Pressure and the band gap of Rb2BrF (P4/mbm)

We seek the pressure at which Rb2BrF (P4/mbm) has a band gap of 5.43 eV, within 0.06 eV. The answer comes from HSE06@PBE calculations in GPAW. All structures were first relaxed with PBE. The calculations here used those structures. We can compute results at 0, 2, 4 and 8 GPa, and at no other setting.

A first run at 0 GPa gives 4.68 eV. The search started from an extreme setting. That run gave a value that was too low. All remaining settings therefore lie on one side. The next choice was 2 GPa, which gave 5.11 eV. The last two runs define a straight line. It meets the target near 3.5 GPa. The nearest setting we can use is 4 GPa, which gives 5.42 eV. The value falls within the tolerance. The search took three runs in all.